# Which biaxial strain in the plane normal to [001] gives Na2S (antifluorite) the wanted pressure

Calculations with PBEsol in the unnamed plane-wave code serve to determine the biaxial strain in the plane normal to [001] at which Na2S (antifluorite) reaches a pressure of -0.32 GPa, within 0.04 GPa. The accessible settings are limited to -3, -2, -1.5, +0.5, +1, +1.5, +2, +2.5 and +3 %, and no intermediate values can be run.

The first run, at +2.5 %, gives -0.97 GPa. At this stage the value is too low. Given that stretching a crystal lowers the pressure in it, +1 % is the setting to try next, and it gives -0.40 GPa. This moved toward the target without reaching it, so +0.5 % is tried next and gives -0.21 GPa. None of the available settings gives a result within the tolerance. The target of -0.32 GPa falls between the results of the neighbouring settings +0.5 % and +1 %. +1 % is the closer of the two, with -0.40 GPa, and a straight line between both results meets the target at about +0.79 %.